Objective: one of 12 crystals that contain germanium with a band gap of 2.5 eV, to within 0.2 eV. Method: HSEsol in VASP, one candidate per run. Input structures were relaxed with PBE in a separate step. For guidance, the already known mean atomic mass of the candidates is tabulated below.

| candidate | structure | mean atomic mass (u) |
|---|---|---|
| HfIn2GeO7 | Cm | 53.89 |
| SiGe3 | P-4m2 | 61.49 |
| Hf2TiGeO8 | P1 | 50.46 |
| GeSnO4 | Cmmm | 42.56 |
| Li2GeTeO6 | R3 | 31.01 |
| Si3Ge7 | R3m | 59.27 |
| HfTi2GeO8 | Cm | 39.57 |
| SiGe | Imm2 | 50.36 |
| TiGe2O6 | C222 | 32.12 |
| CdGeN2 | P3m1 | 53.26 |
| Ge3SnO8 | C2/m | 38.72 |
| TiSi2GeN4O2 | P1 | 26.47 |

Previous results for crystals that contain germanium establish a tendency for the band gap to be smaller where the mean atomic mass is higher. The search makes use of this. Initial candidate: SiGe, with 1.1 eV. The result is too low. Next is a crystal with a lower mean atomic mass: GeSnO4, with 42.56 u. It gives 2.4 eV. This crystal meets the criterion. The search ends after two runs.